Which of these 14 films that contain thallium has a work function of 3.42 eV, within 0.04 eV? We calculate the work function with PBE in VASP, one candidate at a time.

The following table gives the mean nearest-neighbour distance for each candidate, as obtained in earlier calculations.

```
candidate           crystal structure                     film  mean nearest-neighbour distance (Å)
NaTl(110)                           –   8 Å, Na at the surface                                 3.28
TlBi2(11-20)                   P6/mmm                   14.4 Å                                 3.28
NaTl3Pb2(110)                       –   8 Å, Pb at the surface                                 3.32
TlMo3Te3(0001)                 P6_3/m                    6.9 Å                                 2.80
Tl3Cd2(0001)                        –  14 Å, Cd at the surface                                 3.37
TlBiSe2(11-20)                   R-3m                    6.5 Å                                 2.99
TlSbTe2(11-20)                   R-3m                    6.7 Å                                 3.13
TlBiS2(11-20)                    R-3m                    6.2 Å                                 2.88
YbTlSeS(11-20)                    R3m                    6.3 Å                                 2.80
GdTl3(111)                 Cu3Au type                    5.5 Å                                 3.18
In2Tl3(0001)                        –  14 Å, In at the surface                                 3.43
Na3Y3InTl2Ag3(110)                  –   8 Å, Tl at the surface                                 3.11
YMgTl(10-10)                    P-62m                   19.6 Å                                 3.03
Lu2Ga3Tl3(111)                      –  10 Å, Tl at the surface                                 2.95
```

Earlier results for films that contain thallium suggest a trend: a larger mean nearest-neighbour distance usually comes with a smaller work function. The choice of candidates follows this trend.

We start with Lu2Ga3Tl3(111). Its work function is 3.96 eV. Since we are above the target, we move to a larger mean nearest-neighbour distance. The candidate is GdTl3(111) (3.18 Å), and it gives 3.44 eV. So this crystal fits the target within the tolerance, and we stop here.